Using PET-OMat-S in UPET 0.3.1, we determine at which biaxial strain in the (11-20) plane the in-plane stress of ZrRuC (P-62m) comes to -6.119 GPa, within 1.000 GPa. The data set covers the settings -2.4, -1.2, +1.2 and +2.4 % and no others.

Run one is made at +2.4 %. It gives 9.739 GPa. Because more stretching needs more tensile stress, a result that is too high tells us which side to search on. The next run uses +1.2 % and gives 5.078 GPa. From the last two runs, a linear estimate places the target at roughly -1.7 %. The next run is at -1.2 %, the closest available setting, and yields -5.817 GPa. At -1.2 % the result, -5.817 GPa, lies close enough to -6.119 GPa, and the search ends after three runs.